Which of 11 crystals of space group Cm that contain phosphorus comes to a density of 3.96 g/cm³, within 0.09 g/cm³? Calculations with PET-MAD-S 1.6+D3(BJ) in UPET, made one candidate at a time, answer this.

For all candidates the mean atomic mass is known beforehand, as shown here.

| candidate | mean atomic mass (u) |
|---|---|
| AlGa2InP4 | 50.6 |
| AlGa4Sb3P2 | 73.3 |
| Al3In3As2P4 | 58.3 |
| Cd2SbPS6 | 57.0 |
| AlGaIn2P4 | 56.3 |
| Al2B3P5 | 24.1 |
| In3AsP2 | 80.2 |
| AlIn2BP4 | 48.9 |
| AlGa2B3P6 | 32.1 |
| Al3As2P | 43.6 |
| AlB7P2N6 | 15.5 |

The choice was guided by earlier results for crystals of space group Cm that contain phosphorus, in which a higher mean atomic mass mostly came with a higher density. A first calculation for AlB7P2N6 gave 2.37 g/cm³. To bring the value up, I chose AlGa2InP4, whose mean atomic mass is higher at 50.6 u. Its result was 3.94 g/cm³. That places the crystal within the tolerance, and the search among the candidates ended there.